## Looking through crystals that contain tantalum for a given Young's modulus

We have 10 crystals that contain tantalum and want one whose Young's modulus is 547.8 GPa, give or take 10.0 GPa. We calculate the Young's modulus for one candidate after another with r2SCAN in the unnamed code.

Earlier calculations already give the formation energy of each candidate, so we list them here.

| candidate | formation energy (eV/atom) |
|---|---|
| TaAg4 (I4/m) | 0.41 |
| Mg2TaSb3O12 (Cmm2) | -2.24 |
| HfTa3C4 (P4/mmm) | -0.85 |
| Ta2Ni (I4/mcm) | -0.25 |
| TaNbMo (P3m1) | -0.08 |
| TiTaMoP3 (P3m1) | -0.95 |
| Ta8Ni3Pt (P422) | -0.31 |
| TaNbC2 (P4/nmm) | -0.72 |
| TaSiC2 (R3m) | -0.02 |
| ZrTi2TaN4 (P4mm) | -1.68 |

Among crystals that contain tantalum, a higher formation energy mostly goes with a lower Young's modulus, judging by earlier results. That guides our choice here.

We begin with TaNbC2 and get 534.7 GPa. Since we're below the target, we try HfTa3C4, with its lower formation energy of -0.85 eV/atom. It gives 541.1 GPa. This crystal meets 547.8 GPa, and we need to look no further.